You want to know what biaxial strain in the (110) plane brings the mean nearest-neighbour distance of BP (zinc blende) to 1.986 Å, give or take 0.001 Å. I find out with GFN1-xTB in tblite. The available runs cover -0.75, 0, +0.75 and +1.5 %, with nothing in between.

My first run is at 0 %. It gives 1.981 Å.

The value so far is too low. Since stretching a crystal usually moves its atoms apart, I move to +0.75 %, which gives 1.985 Å.

This meets the target 1.986 Å within the tolerance, so no further runs are needed.